For TiPdSi2 (P2_1/m) we seek the pressure that brings its mean nearest-neighbour distance to 2.406 Å, allowing a tolerance of 0.002 Å. The calculations are run with PBEsol in VASP 6.6.1. The calculations can be carried out only at the following settings: 0, 3, 6 and 9 GPa.

We begin at 0 GPa and obtain 2.420 Å.

As the current value is too high and pressure usually brings the atoms closer together, the search moves to 3 GPa. This gives 2.407 Å.

The value is now close enough to 2.406 Å, and no further runs are needed.